For CaLi2SiO4 (I-42m), the question is which pressure brings the lattice parameter c to 6.13 Å within 0.02 Å. Calculations with PBEsol in VASP were used to find out. Because the available runs cover just 0, 2.5, 5, 7.5 and 10 GPa, the question can only be answered to the resolution of these settings.

I started at 0 GPa, which gives 6.44 Å. It is known that pressure usually shortens the lattice parameters. As the result up to this point was too high, this pointed towards 5 GPa, which gave 6.25 Å.

A linear estimate from the last two runs puts the target at roughly 8.2 GPa, so the next run was at 7.5 GPa, the closest setting available. It gives 6.18 Å. A straight line through the last two runs reaches the target at about 9.3 GPa. The nearest available setting is 10 GPa, which gives 6.12 Å. This lies close enough to the target of 6.13 Å, and the search was therefore stopped after four runs.